The search looked for a transverse speed of sound of 5.67 km/s, within 0.10 km/s, among 13 crystals of space group C2/m that contain nitrogen. Each candidate was calculated in turn in the unnamed plane-wave code at the PBE level. The mean atomic mass was already known for each candidate and is listed below.

```
candidate   mean atomic mass (u)
YSc5N6                      33.1
AlGa6N7                     38.8
Sc4AlN5                     27.7
AlIn6N7                     58.1
Sc4GaN5                     32.0
Sr2SiN2Cl2                  43.2
Sc4InN5                     36.5
YAl5N6                      25.7
Sc4AlInN6                   33.8
Sc6AlN7                     28.2
YSc4N5                      33.9
Nb3CN2                      53.1
Sc4In3N7                    44.5
```

The choice of candidates followed earlier results for crystals of space group C2/m that contain nitrogen, in which a higher mean atomic mass mostly came with a lower transverse speed of sound.

The search began with Sr2SiN2Cl2, which gave 2.25 km/s. The value lay below the target, so YAl5N6, with a lower mean atomic mass (25.7 u), followed. It gave 5.70 km/s. The search ended here, since this was the crystal that had been sought.